Task: determine the pressure for which the Fermi velocity of MgCoO2 (R-3m) equals 1.552 ×10⁵ m/s to within 0.006 ×10⁵ m/s, using PBEsol calculations in the unnamed code. Only 0, 2, 4, 6 and 8 GPa may be used as settings for the runs.

We start at 0 GPa and obtain 1.430 ×10⁵ m/s. Since the first run was already at an end of the range and came out too low, all remaining settings lie on one side. 4 GPa is next and gives 1.493 ×10⁵ m/s. A straight line through the two latest results meets the target near 7.7 GPa, so the next run is at 8 GPa: 1.550 ×10⁵ m/s. That lies within the tolerance, and the search is complete after three runs.